Which of 9 crystals that contain indium has a band gap of 1.65 eV, within 0.03 eV? The band gap is calculated with LAK in VASP 6.6.1 for one candidate at a time. The calculations use structures relaxed earlier with PBE.

The mean atomic mass of each candidate is already known:

```
candidate        structure  mean atomic mass (u)
GaIn3Bi2As2          P-4m2                   123
RbKIn2B2P4H2O18         P1                    26
GaInO3                 R32                    47
ScInCu2O4             P2/m                    44
Al4InAs2P3             R3m                    47
AlGaInP3                Cm                    51
In2O3                 Ia-3                    56
ScAlInN3                Cm                    38
ScIn3O6                 Cm                    49
```

For crystals that contain indium, earlier results indicate that band gaps mostly fall as mean atomic masses rise. Candidates are chosen accordingly. Starting with ScIn3O6, the calculation gives 2.35 eV. Too high. Next is In2O3, with the higher mean atomic mass of 56 u, giving 1.67 eV. This crystal is the one sought. Search complete.